## The volume per atom of Cd2PI (R3m) as a function of biaxial strain in the (0001) plane

We search for the biaxial strain in the (0001) plane that brings the volume per atom of Cd2PI (R3m) to 30.56 Å³, with a tolerance of 0.03 Å³. Each run uses PBE+D3(BJ) in GPAW. The choice of settings is limited to -1.5, -1, -0.5 and 0 %.

A first run at 0 % returns 30.99 Å³. The value so far is too high. Since stretching a crystal usually gives it more volume, the next run uses -0.5 %. It gives 30.77 Å³.

A straight line through the last two points hits the target at about -0.98 %. At -1 %, the closest available, we obtain 30.55 Å³. The value is close enough to the target, so the search ends after three runs.